## Finding the biaxial strain in the (0001) plane that gives Hf3Al4C6 (R-3m) a chosen density

This search uses PET-OMAD-S in UPET to find the biaxial strain in the (0001) plane at which Hf3Al4C6 (R-3m) reaches a density of 8.019 g/cm³ within 0.010 g/cm³. The available settings are -2.25, -1.5, -0.75 and 0 %. Any answer therefore has to be one of these values.

Our first calculation is at 0 %. The result is 7.750 g/cm³. The result so far is too low. Since stretching a crystal usually lowers its density, the next setting should lie on the side that corrects this, so we ran -0.75 %, which gave 7.837 g/cm³.

A linear estimate from the last two runs puts the target at roughly -2.32 %. The nearest setting available is -2.25 %, and the run there yields 8.020 g/cm³. That is close enough to the target of 8.019 g/cm³, and no further runs were needed. In total the search took three runs.